The share of Te replaced by Se at which Li3TlTe3 (Pm-3m) attains a given bulk modulus

The question is at which share of Te replaced by Se the bulk modulus of Li3TlTe3 (Pm-3m) reaches 37.30 GPa, within 0.50 GPa. Calculations with PET-MAD-S 1.6 in UPET answer it. No settings other than 0, 33.3, 66.7 and 100 % were accessible to the calculations.

The search starts at 33.3 %, which gives 29.82 GPa. Since the value is too low and one run leaves the direction open, the next run is at 66.7 %, giving 33.33 GPa. The last step went the right way but not far enough, so the next run is at 100 %. It gives 37.63 GPa. This meets the target: at 100 % the value is 37.63 GPa, after three runs in all. Interpolation between the runs puts exactly 37.30 GPa at about 97.4 %.